Exercise: screening crystals that contain calcium for a chosen Young's modulus

The task is to find, among 13 crystals that contain calcium, a crystal whose Young's modulus is 137.50 GPa within 5.00 GPa. I run PET-OMat-S in UPET 0.3.1 for one candidate after another.

For each candidate, the volume per atom is known from earlier work, and I collect the values in the following table.

```
candidate         structure  volume per atom (Å³)
Ca2SnPCl3            P4/mmm                27.338
CaO               rock salt                14.172
Ca2GeSn                Amm2                28.057
CaTe            zinc blende                45.007
CaHfPd10             P6/mmm                17.737
CaMg2N2               P-3m1                13.421
CaSiGe                  R3m                23.492
CaHg              CsCl type                27.472
CaAgPt4                Cmmm                19.590
KCaF3      cubic perovskite                17.984
CaMnBiAs             I4/mmm                24.578
Ba2CaTeO6             Fm-3m                15.393
CaMnO3                  R-3                12.012
```

For crystals that contain calcium, a larger volume per atom has mostly gone with a lower Young's modulus in earlier results, and this guides my choice. Starting with CaAgPt4, I find 98.56 GPa. I need a higher value, so I go to a crystal with a smaller volume per atom. For CaMg2N2, with 13.421 Å³, I get 174.88 GPa. A straight line through the last two results puts the target at a volume per atom of about 16.442 Å³. Of the candidates left, Ba2CaTeO6 comes nearest (15.393 Å³), and it gives 156.78 GPa. Too high. The next candidate should have a larger volume per atom, so I pick KCaF3 (17.984 Å³), which gives 64.33 GPa. This is too low, so I take a crystal with a smaller volume per atom next: CaHfPd10, whose volume per atom is 17.737 Å³. It gives 138.47 GPa. This is the crystal I was after, which ends the search.